The question is which of 12 sheets that contain tungsten reaches a density of states near the Fermi level of 0.536 states/eV per atom, give or take 0.010 states/eV per atom. Each candidate gets its own PBE+D3(BJ) calculation in GPAW.

For each candidate, the mean nearest-neighbour distance is already known from earlier calculations, as shown in the table.

| candidate | form | mean nearest-neighbour distance (Å) |
|---|---|---|
| WMoTe4 | single layer | 2.7347 |
| VWS4 | single layer | 2.3664 |
| WMoAs2I2 | 2 layers | 2.6420 |
| W3MoTe7S | 2 layers | 2.6783 |
| W4Te7Se | 2 layers | 2.7163 |
| TaWSe4 | single layer | 2.5556 |
| WMoTe2S2 | single layer | 2.5293 |
| WTeC | 3 layers | 2.2882 |
| NbWSn2S8 | 2 layers | 2.4504 |
| WS2 | 2 layers | 2.4092 |
| WAsBr | 2 layers | 2.5948 |
| WTe2 | 2 layers | 2.7417 |

Earlier results for sheets that contain tungsten show that those with a larger mean nearest-neighbour distance mostly have a lower density of states near the Fermi level. We can use that to guide the choice.

1. Starting with WMoAs2I2, the result is 0.414 states/eV per atom.
2. Too low. Next is WMoTe2S2, whose mean nearest-neighbour distance is smaller at 2.5293 Å, and it gives 0.345 states/eV per atom.
3. So WMoTe2S2 took us further from the target, even though mean nearest-neighbour distance said otherwise. Mean nearest-neighbour distance is only a rough guide, and the search continues. Since the result is below the target, we pick WTeC with its smaller mean nearest-neighbour distance of 2.2882 Å. That gives 0.530 states/eV per atom.

This crystal fits, and the search ends after three runs.